**Selecting among crystals that contain selenium by density**

This section follows a search through 9 crystals that contain selenium for a density of 6.32 g/cm³, with a tolerance of 0.09 g/cm³, where each candidate was calculated in turn with PBE+D3(BJ) in VASP.

Known values of the mean atomic mass for all candidates are collected in the following table.

```
candidate          mean atomic mass (u)
SbAsTe2Se (Cm)                   106.17
TiSn3SeS7 (P3m1)                  58.95
Hf4Te3Se5 (Cm)                   124.30
Mo4Te2SeS5 (Pm)                   73.19
CuSe (NiAs type)                  71.26
ZrV2Se5S (P3m1)                   68.89
HfPtSe2S2 (P-3m1)                 99.27
GaTlSe2 (P-6m2)                  108.01
CuSe (rock salt)                  71.26
```

The choice of candidates was guided by a trend seen earlier for crystals that contain selenium: where the mean atomic mass is higher, the density is mostly higher as well. The first candidate is GaTlSe2, whose density comes out as 6.50 g/cm³. Since the result lies above the target, the next candidate has a lower mean atomic mass. It is SbAsTe2Se, at 106.17 u, and it gives 6.40 g/cm³. This is the crystal the search was looking for, so no further candidates were examined.